Take TiSi (Pnma). Which biaxial strain in the (001) plane gives it a density of 4.28 g/cm³, to within 0.01 g/cm³? We'll find out by running HSE06 in the unnamed plane-wave code. We can't pick any setting we like. We can run at -0.5, 0, +0.5 and +1 %, and only there.

We start at 0 %. That gives 4.33 g/cm³. So far the value is too high. We know that stretching a crystal usually lowers its density. So the next setting is +0.5 %. It gives 4.30 g/cm³. Draw a straight line through the last two runs. It hits the target at about +0.83 %. The nearest setting we can use is +1 %. There we get 4.27 g/cm³. This one is within the tolerance. So we are finished. It took three runs.